## Selecting among crystals with the bcc structure by Fermi velocity

Among 11 crystals with the bcc structure, we want the one whose Fermi velocity lies within 0.400 ×10⁵ m/s of 8.486 ×10⁵ m/s. We calculate the Fermi velocity for one candidate at a time with AM05, using SIESTA.

From earlier calculations, the volume per atom of each candidate is already known:

```
candidate,volume per atom (Å³)
In,26.3
Ti,16.7
Li,20.2
Fe,10.8
Au,17.2
Pd,14.6
Ag,17.0
W,15.7
Ta,17.7
Nb,17.6
Na,36.7
```

In earlier results for crystals with the bcc structure, candidates with a larger volume per atom mostly showed a higher Fermi velocity. That trend guides the selection here. First up is Fe, with a calculated Fermi velocity of 4.137 ×10⁵ m/s. Since the value is too low, the next choice is Ta, whose volume per atom of 17.7 Å³ is larger. It yields 6.207 ×10⁵ m/s. A straight line through the last two results suggests a volume per atom near 25.3 Å³. In, at 26.3 Å³, is the nearest remaining candidate and yields 15.174 ×10⁵ m/s. According to a straight line through the two most recent results, the target corresponds to a volume per atom of about 19.9 Å³. The candidate closest to this value is Li, with 20.2 Å³, and it produces 8.408 ×10⁵ m/s. Li, at 8.408 ×10⁵ m/s, is close enough to 8.486 ×10⁵ m/s, and the search ends.